The question to be answered is at which biaxial strain in the (100) plane the in-plane stress of Al8Cu4AgIr3 (Cm) reaches -2.47 GPa, within 0.20 GPa. It is answered by calculations with PET-OMAD-S in UPET 0.3.1. It is assumed that runs are possible at -1, -0.5, +0.5 and +1 % and at no other settings.

First, the calculation is carried out at +0.5 %. The result is 1.25 GPa. The next setting is fixed by the observation that more stretching needs more tensile stress. As the present value is too high, the run is made at -1 %. It gives -2.50 GPa. The target of -2.47 GPa is thus met within the tolerance, and the search is complete after two runs. Interpolation between the calculated points places exactly -2.47 GPa at roughly -0.988 %.